We determine the pressure at which the volume per atom of Ti3VN4 (Pm-3m) reaches 9.381 Å³ within 0.020 Å³, using r2SCAN calculations in VASP 6.6.1. Calculations are available only at the following settings: 0, 2.5, 5 and 10 GPa.

At 0 GPa, the initial calculation yields 9.426 Å³. The current value is too high. Since pressure lowers the volume per atom, the next run uses 2.5 GPa and gives 9.344 Å³. The target of 9.381 Å³ falls between the results of the adjacent settings 0 GPa and 2.5 GPa, and neither result lies within the tolerance, so no setting qualifies. The best available is 2.5 GPa, giving 9.344 Å³. Interpolating linearly gives an estimate of about 1.4 GPa.